This section searches 9 crystals of space group C2 that contain sulfur for one with a band gap of 5.0 eV. A deviation of 0.1 eV is allowed. Each candidate is calculated separately with G0W0@PBE in VASP 6.6.1. The structures used here come from an earlier relaxation with r2SCAN.

The following table gives the mean atomic mass of each candidate, which is already known.

| candidate | mean atomic mass (u) |
|---|---|
| Sn2SeS3 | 68.8 |
| Zr2TeS3 | 67.7 |
| Cs2AlGaS4 | 61.3 |
| Sn2TeS3 | 76.9 |
| Sn4Se7S | 88.3 |
| AlInHgTe2S2 | 94.5 |
| SiGeS2O2 | 32.8 |
| CaAlInTe2S2 | 71.6 |
| Sn4TeSeS6 | 72.8 |

Earlier results for crystals of space group C2 that contain sulfur show a trend. Those with a higher mean atomic mass mostly have a smaller band gap. We use this to guide the choice.

1. I started with AlInHgTe2S2. The calculation gives 1.5 eV.
2. The value lies below the target. A crystal with a lower mean atomic mass is therefore next. This is SiGeS2O2, at 32.8 u. The result is 4.9 eV.

The result lies within the tolerance. This crystal is the answer, found after two runs.